**Selecting from crystals of space group Cc by minimum direct gap**

This section describes a search among 10 crystals of space group Cc for a minimum direct gap of 1.7 eV, within a tolerance of 0.1 eV. Each candidate was calculated in turn with SCAN as implemented in VASP. We did not relax the structures again. They had already been relaxed with PBE.

The table below lists the mean atomic mass of each candidate, which is already known.

```
candidate  mean atomic mass (u)
Au2SnS3                     101
GeO2                         35
Au2PbS3                     116
AlAgSeS                      61
SnO2                         50
HfAu2S3                     111
Ga2S3                        47
Si2GeN4                      26
BaSbCl                       98
Au2SiS3                      86
```

Among crystals of space group Cc, a higher mean atomic mass mostly goes with a smaller minimum direct gap, according to earlier results. This guides which candidate to try next.

A first calculation for Si2GeN4 gives 3.7 eV. The value lies above the target. A crystal with a higher mean atomic mass is therefore next: Au2SiS3, whose mean atomic mass is 86 u. It gives 1.7 eV. This crystal is the one we were looking for, and the search ends here.